Among 12 crystals of space group R-3, we search for one with a minimum direct gap of 5.586 eV, within 0.200 eV. Candidates are calculated one at a time with PBEsol in FLEUR. Structural relaxation preceded these calculations and was done with PBE. The candidates, with their known mean atomic mass:

```json
[
  {"candidate": "Al2O3", "mean atomic mass (u)": 20.39},
  {"candidate": "Ga2S3", "mean atomic mass (u)": 47.13},
  {"candidate": "In2S3", "mean atomic mass (u)": 65.16},
  {"candidate": "Li2TaNbO6", "mean atomic mass (u)": 38.37},
  {"candidate": "Li8PbO6", "mean atomic mass (u)": 23.91},
  {"candidate": "CdTiO3", "mean atomic mass (u)": 41.65},
  {"candidate": "LiPF6", "mean atomic mass (u)": 18.99},
  {"candidate": "KTaO3", "mean atomic mass (u)": 53.61},
  {"candidate": "La2TeO6", "mean atomic mass (u)": 55.71},
  {"candidate": "HfZnIn2O6", "mean atomic mass (u)": 56.95},
  {"candidate": "GaInO3", "mean atomic mass (u)": 46.51},
  {"candidate": "ZnSnO3", "mean atomic mass (u)": 46.42}
]
```

In crystals of space group R-3, earlier results link a higher mean atomic mass mostly to a smaller minimum direct gap. This trend guides which candidate comes next.

We start with ZnSnO3, which gives 1.302 eV. The value is below the target. A candidate with a lower mean atomic mass, LiPF6 at 18.99 u, gives 7.594 eV. A linear estimate from the last two results gives a mean atomic mass of about 27.74 u. The closest remaining candidate, Li8PbO6 at 23.91 u, yields 2.415 eV. A straight line through the last two results puts the target at a mean atomic mass of about 20.90 u. Of those left, Al2O3 comes nearest (20.39 u) and gives 5.581 eV. The result is within tolerance, and the search ends with this crystal after four runs.